Target for this search: a band gap of 0.44 eV, within 0.10 eV, among 15 crystals that contain magnesium. The candidates are calculated one by one with PBEsol in Quantum ESPRESSO 7.5. The candidates and their known values of the mean atomic mass are listed below.

```
candidate	structure	mean atomic mass (u)
BaMgTi2O6	R3m	35.3
Mg2SiGeO6	Cm	24.5
MgHg3Te4	Cm	142.1
Mg2FeCl6	Fm-3m	35.2
MgZn2O3	C2	33.8
RbYMg4As4	P2/m	57.1
Mg5SeS4	I-4m2	32.9
Mg2ZnBe2O5	Imm2	21.2
MgPtSb	half-Heusler	113.7
MgZn4CdO6	P3m1	41.2
MgZnCd2Se4	P3m1	78.8
Mg3Al2N4	C2/c	20.3
Mg3HgSe4	P-43m	73.7
MgGaAgPt	F-43m	99.2
Mg3ZnO4	P4/mmm	25.3
```

Previous results for crystals that contain magnesium point to an opposing tendency, namely that a higher mean atomic mass mostly accompanies a smaller band gap. This informs the choice.

1. The search began with Mg3HgSe4. Its band gap came out as 1.31 eV.
2. As the value is too high, the search moved to a higher mean atomic mass, choosing MgGaAgPt (99.2 u). The calculation gave 0.00 eV.
3. Drawing a straight line through the previous two results pointed to a mean atomic mass of about 90.6 u. Among those left, MgZnCd2Se4 (78.8 u) was closest. Its result was 0.92 eV.

After three runs, no crystal meeting the condition has been found. The results and the search rule together place the mean atomic mass of the wanted crystal between 78.8 u and 99.2 u, a range that no remaining candidate occupies. Nearest to the target of 0.44 eV was MgGaAgPt, with 0.00 eV.